## Finding the strain along [0001] under uniaxial stress that gives TlGeI3 (R3m) a chosen minimum direct gap

Using GPAW with LDA, we search for the strain along [0001] under uniaxial stress at which TlGeI3 (R3m) reaches a minimum direct gap of 1.06 eV, within 0.01 eV. The crystal structures were relaxed beforehand with r2SCAN, a different method from the one used for these values. Calculations are available only at the following settings: -0.8, 0, +0.8 and +1.6 %.

Our starting point is 0 %, which gives 1.02 eV. The value is too low. Since one run cannot tell us in which direction to move, we try a second setting, +0.8 %, and obtain 1.06 eV. With this, the target of 1.06 eV is met within the tolerance, and the search is complete.